Task: find the pressure that gave AlN (wurtzite) a linear thermal expansion coefficient at 300 K of 1.55 ×10⁻⁶/K, to within 0.07 ×10⁻⁶/K. The calculations were done with PBEsol in VASP. Calculations were limited to the settings 0, 5, 10, 15 and 20 GPa.

We began at 0 GPa and obtained 2.96 ×10⁻⁶/K. With the first run at the end of the available range and its result too high, every remaining candidate lay on one side. We took 10 GPa next and obtained 2.15 ×10⁻⁶/K. The direction was right, though the step was too small. A run at 15 GPa, further along, gave 1.82 ×10⁻⁶/K. Drawing a straight line through the last two results, we estimated the target at about 19.1 GPa. We ran at 20 GPa, the nearest available setting, and obtained 1.57 ×10⁻⁶/K. With the result inside the tolerance around the target of 1.55 ×10⁻⁶/K, the search finished after four runs.